A target volume per atom among crystals of space group Cm

Which of 8 crystals of space group Cm has a volume per atom of 20.23 Å³, within 0.50 Å³? We calculate the volume per atom for one candidate at a time with LDA in SIESTA 5.4.2.

For guidance, the table below gives the known mean atomic mass of every candidate.

| candidate | mean atomic mass (u) |
|---|---|
| Ge3SnSe4 | 81.6 |
| ScTaNbAlO8 | 39.5 |
| Ge4SnTe4Se | 99.9 |
| Al3Ga2InN6 | 34.9 |
| In4B3P7 | 50.6 |
| CoNiPt2Ir4Si8 | 93.8 |
| InB4Sb5 | 76.7 |
| Sn4TeSe2S5 | 76.7 |

Looking at earlier results for crystals of space group Cm, a higher mean atomic mass usually comes with a larger volume per atom. The search makes use of this.

The first candidate is Ge4SnTe4Se, with a volume per atom of 26.12 Å³.

That is too high, so we turn to a crystal with a lower mean atomic mass: InB4Sb5, whose mean atomic mass is 76.7 u. It gives 20.29 Å³.

That does it. The calculation for InB4Sb5 gives 20.29 Å³, which meets the target after two runs.